## Finding a target shear modulus among crystals of three elements

Calculations in UPET 0.3.1 with PET-OMat-S+D3(BJ) give the shear modulus of one candidate at a time. The search covers 10 crystals of three elements. The target is 88 GPa, within 3 GPa. We start from earlier calculations. They give the following volume per atom for the candidates.

| candidate | volume per atom (Å³) |
|---|---|
| Cd4HgS5 (R3m) | 25.343 |
| GaAsP2 (Cm) | 18.967 |
| Zn2BrCl3 (P3m1) | 22.244 |
| TiPtSi (half-Heusler) | 16.517 |
| FeSeS (P2/m) | 14.716 |
| CdSCl (P2_1/m) | 22.305 |
| MgSiN2 (R3m) | 10.782 |
| GaAlAs2 (R3m) | 22.855 |
| CsMgSb (P4/nmm) | 35.231 |
| ZrHfS4 (P3m1) | 21.901 |

We can use a trend here. Earlier results for crystals of three elements show that the shear modulus is mostly lower where the volume per atom is larger. This points to the next candidate.

First up: Cd4HgS5, with a shear modulus of 17 GPa. Below target, so the search turns to a smaller volume per atom. MgSiN2 has 10.782 Å³ and gives 87 GPa. The result matches 88 GPa within the tolerance. The search among the crystals stops here.